**On the minimum direct gap of crystals of space group Pm and the choice of a crystal with a set value**

To find which of 8 crystals of space group Pm reaches a minimum direct gap of 3.99 eV to within 0.07 eV, candidates were calculated in turn using PBE as implemented in GPAW 26.7.0. The crystal structures used in these calculations had previously been relaxed with PBEsol. Each candidate's mean atomic mass, which is known in advance, appears in the following table.

```json
[
  {"candidate": "ZnAl2SnN4", "mean atomic mass (u)": 36.76},
  {"candidate": "Li4MgZnSiGeO8", "mean atomic mass (u)": 21.63},
  {"candidate": "Ta3Al3N8", "mean atomic mass (u)": 52.56},
  {"candidate": "Ge5SnS6", "mean atomic mass (u)": 56.19},
  {"candidate": "ZnAl2SiN4", "mean atomic mass (u)": 25.43},
  {"candidate": "AlGaIn2N4", "mean atomic mass (u)": 47.80},
  {"candidate": "ZnAl2GeN4", "mean atomic mass (u)": 31.00},
  {"candidate": "Y2AlBN4", "mean atomic mass (u)": 33.95}
]
```

For crystals of space group Pm, earlier calculations indicate that the minimum direct gap is mostly smaller where the mean atomic mass is higher. The search made use of this. The first candidate is Ta3Al3N8, whose minimum direct gap comes out as 2.47 eV. As the value is below the target, ZnAl2SnN4 is chosen next for its lower mean atomic mass of 36.76 u, and it gives 0.82 eV. Against the general tendency, ZnAl2SnN4 lies further from the target, indicating that other factors besides the mean atomic mass play a part. Since the value falls short of the target, the next candidate is ZnAl2SiN4, whose mean atomic mass is lower at 25.43 u. Its result is 2.47 eV. The value being too low, the search turns to Li4MgZnSiGeO8, which has a lower mean atomic mass (21.63 u). Its calculated value is 3.94 eV. This crystal is therefore the one that was sought, and the search ended there.